**Dependence of the lattice parameter b of CuRuWMo (Pmm2) on pressure**

Calculations with PBEsol in VASP 6.6.1 serve to find the pressure that brings the lattice parameter b of CuRuWMo (Pmm2) to 4.299 Å, to within 0.002 Å. Calculations are available only at 0, 2.5, 5, 7.5 and 10 GPa, so the answer must be chosen from these settings.

In the first run, at 0 GPa, the value obtained is 4.332 Å. Because pressure usually shortens the lattice parameters, a value that is too high calls for a move to 5 GPa. That setting gives 4.311 Å. The last two points, joined by a straight line, meet the target at roughly 7.9 GPa. The closest available setting is 7.5 GPa, with a result of 4.300 Å. With this result inside the tolerance, the search stops.